The lattice parameter a of SrCaTi2O6 (P4/mmm) should come to 3.84 Å, within 0.01 Å. I search over the pressure, with rigid-ion Morse in LAMMPS. I can only run the calculation at 0, 1.5, 3 and 6 GPa.

I start at 0 GPa. It gives 3.88 Å. I need to correct a value that is too high. Given that pressure usually shortens the lattice parameters, the setting to try is 1.5 GPa. It yields 3.87 Å.

From a straight line through the last two runs: about 6.0 GPa. Next run at 6 GPa, the closest I can use. Result: 3.84 Å. This is close enough to 3.84 Å. The search ends after three runs.